Adjusting the strain along [111] under uniaxial stress to set the uniaxial stress of FeSi (P2_13)

For FeSi (P2_13), the question is which strain along [111] under uniaxial stress brings the uniaxial stress to −6.7 GPa, within 0.6 GPa. Runs with PBEsol in VASP settle it. Calculations are available only at the following settings: -1.6, -0.8, +0.8 and +1.6 %.

At +0.8 %, the starting point, the result is 3.1 GPa. The value so far is too high. Since more stretching needs more tensile stress, the next setting lies on the side that corrects this, and it is −1.6 %. It gives −6.7 GPa. This lies within the tolerance of the target, so the search ends after two runs.